**Which of the crystals of space group R3m that contain nitrogen has the required minimum direct gap?**

Among 12 crystals of space group R3m that contain nitrogen, which one has a minimum direct gap equal to 0.93 eV, to within 0.20 eV? We answer this by calculating the minimum direct gap of candidates in turn, using HSE06@PBE in GPAW. All geometries were taken from earlier relaxations with PBE.

The mean atomic mass of each candidate is already known and is given in the table below.

```json
[
  {"candidate": "Si4GePbN8", "mean atomic mass (u)": 36.0},
  {"candidate": "GaBPN", "mean atomic mass (u)": 31.4},
  {"candidate": "KNO3", "mean atomic mass (u)": 20.2},
  {"candidate": "InAlN2", "mean atomic mass (u)": 42.5},
  {"candidate": "NaNO3", "mean atomic mass (u)": 17.0},
  {"candidate": "AlBN2", "mean atomic mass (u)": 16.5},
  {"candidate": "GaSbN2", "mean atomic mass (u)": 54.9},
  {"candidate": "CaZnIN", "mean atomic mass (u)": 61.6},
  {"candidate": "HfSi4GeN8", "mean atomic mass (u)": 34.0},
  {"candidate": "LiNO3", "mean atomic mass (u)": 13.8},
  {"candidate": "ZrSi4GeN8", "mean atomic mass (u)": 27.7},
  {"candidate": "AgNO3", "mean atomic mass (u)": 34.0}
]
```

In earlier results for crystals of space group R3m that contain nitrogen, those with a higher mean atomic mass have mostly had a smaller minimum direct gap, so we choose candidates with this in mind.

We begin with LiNO3, and its minimum direct gap is found to be 4.66 eV. Since the value is too high, we choose InAlN2, with a higher mean atomic mass of 42.5 u, and obtain 1.77 eV. From a linear estimate, a mean atomic mass of about 50.8 u should hit the target. Of the remaining crystals, GaSbN2 is closest at 54.9 u, and its result is 1.09 eV. That matches the target of 0.93 eV, so this crystal is the one sought.